Aim of this experiment: find the strain along [010] under uniaxial stress that brings the density of Ga (Cmce) to 6.240 g/cm³ (tolerance 0.004 g/cm³). Method: LDA, as implemented in SIESTA. In this protocol, the allowed settings are fixed to -2, -1, 0, +1 and +2 %. Intermediate settings cannot be run.

Run 1 is made at 0 %. Result: 6.205 g/cm³. Known from physics: stretching a crystal usually lowers its density. With the current value too low, the search moves to −2 % and obtains 6.251 g/cm³.

The runs at −2 % and 0 % lie on either side of the target. A run at −1 %, between them, gives 6.232 g/cm³. No available setting meets the tolerance. The target of 6.240 g/cm³ falls between the results for the neighbouring settings −2 % and −1 %, yet both miss it by too much. Closest is −1 %, which gave 6.232 g/cm³. Interpolating linearly between the two results, the target would be reached at about −1.4 %.